The task was to set the strain along [010] under uniaxial stress so that AlGaAsP (Pmm2) had a band gap of 1.122 eV, within 0.010 eV. Calculations with PBEsol in SIESTA answered it. Runs were possible only at -2.4, -1.6, -0.8 and 0 %.

The search began at 0 %, which gave 1.181 eV.

The first run had used the setting at one end of the range. Its result was too high. Only settings on one side were left. The next was -0.8 %. It gave 1.117 eV.

That met the tolerance. The search was over after two runs.